For Ta2Nb3N5 (C2), the question is which thickness of a film with (100) faces gives a mean nearest-neighbour distance of 2.074 Å within 0.006 Å. It is answered with PBE calculations, run in VASP 6.6.1. Only the settings 5.2, 10.3, 15.5 and 20.7 Å are available for runs.

The first run, at 15.5 Å, gives 2.174 Å.
The value is too high, but one run alone does not show the direction. A run at 20.7 Å follows and gives 2.188 Å.
That step was in the wrong direction. The next run is at 10.3 Å, on the opposite side, and yields 2.147 Å.
Moving on in the same direction, the next run at 5.2 Å gives 2.077 Å.
The target, 2.074 Å, is reached within the tolerance, so the search ends.